## Matching a required longitudinal speed of sound within a set of crystals of two elements

Candidates: 12 crystals of two elements. Wanted: a longitudinal speed of sound of 3.5 km/s, allowing 0.1 km/s. Each is calculated in turn with PBEsol in ABINIT 10.8.3.

Table of mean nearest-neighbour distances for the candidates, taken from earlier calculations:

\begin{tabular}{lr}
\hline
candidate & mean nearest-neighbour distance (Å) \\
\hline
GaSb (zinc blende) & 2.65 \\
NaH (rock salt) & 2.40 \\
GaAs (zinc blende) & 2.45 \\
ZnTe (zinc blende) & 2.63 \\
GaP (zinc blende) & 2.36 \\
HfC (rock salt) & 2.30 \\
Li2S (antifluorite) & 2.45 \\
HfN (rock salt) & 2.25 \\
MgSe (rock salt) & 2.73 \\
LiI (wurtzite) & 2.74 \\
AlIr (CsCl type) & 2.59 \\
InSb (zinc blende) & 2.82 \\
\hline
\end{tabular}

In earlier results for crystals of two elements, a lower longitudinal speed of sound was mostly found together with a larger mean nearest-neighbour distance. This steers the choice.

The first crystal calculated is AlIr, giving 5.3 km/s. The value is too high, so the next pick has a larger mean nearest-neighbour distance. InSb, with 2.82 Å, gives 3.5 km/s. Match found: this is the crystal that was looked for. Search closed.